Here the task is to find which pressure gives MgSnO2 (P4mm) a minimum direct gap of 3.434 eV, within 0.020 eV, and PBE0@PBE calculations in GPAW 26.7.0 do the work. Before any of this, the structures had been relaxed with a different method, PBE+D3(BJ). Keep in mind, though, that runs are possible at 0, 2, 4 and 6 GPa and nowhere in between.

The first run is at 6 GPa, and it comes out at 2.974 eV. An extreme setting was tried first, and its value is too low. The search therefore moves to the remaining side, starting with 2 GPa, which yields 3.243 eV. Following a straight line through the last two results lands us near −0.8 GPa. Running at the closest setting, 0 GPa, we get 3.448 eV. So 0 GPa is the setting we were after, with 3.448 eV against a target of 3.434 eV. That took three runs.